A search among crystals that contain magnesium for a given Debye temperature: progress report

This search covers 12 crystals that contain magnesium. The aim is a Debye temperature of 256.1 K, with a tolerance of 9.0 K, and the Debye temperature is computed with PET-OMat-S in UPET 0.3.1 for one candidate at a time. Previous calculations supply the mean nearest-neighbour distance of each candidate. They are summarised in the following table.

```
candidate,structure,mean nearest-neighbour distance (Å)
MgCdCu2O4,R3m,2.003
MgCd3,P-6m2,3.083
Mg3CdGe2,Pn-3m,2.801
MgTiO3,R3c,1.902
MgSiAs2,I-42d,2.449
Mg3Te2Se,C222,2.741
YMg,P-6m2,3.329
MgCdCo2O4,P3m1,2.023
Mg3Bi2,P-3m1,2.999
Li2Y2MgSn,P-6m2,2.963
Mg2CdCoO4,Pm,2.012
Mg6Se5S,Cm,2.544
```

Earlier results for crystals that contain magnesium show that those with a larger mean nearest-neighbour distance mostly have a lower Debye temperature. We use this to guide the choice of candidates. The first candidate is YMg, and its Debye temperature comes out as 235.5 K. The target lies higher, so we went to a crystal with a smaller mean nearest-neighbour distance: MgCd3, at 3.083 Å, which gives 124.9 K. This is a step away from the target. MgCd3 does not follow the rule of thumb, so the mean nearest-neighbour distance cannot be the whole story. Since the value is too low, we picked Mg6Se5S, which has a smaller mean nearest-neighbour distance of 2.544 Å. The result is 254.1 K. This crystal is the one we were looking for, so the search stops here.